The question here is which pressure brings the density of MnHgSeS (P3m1) to 6.20 g/cm³ within 0.01 g/cm³, and we address it with PBEsol in VASP 6.6.1. Runs were possible at 0, 0.5, 1 and 2 GPa and at no other settings, which limits the question to these points.

A first calculation at 0 GPa gives 6.10 g/cm³. The value so far was too low. Because pressure raises the density, the next run used 1 GPa, which gave 6.20 g/cm³. This meets the target of 6.20 g/cm³ within the tolerance, and the search stops.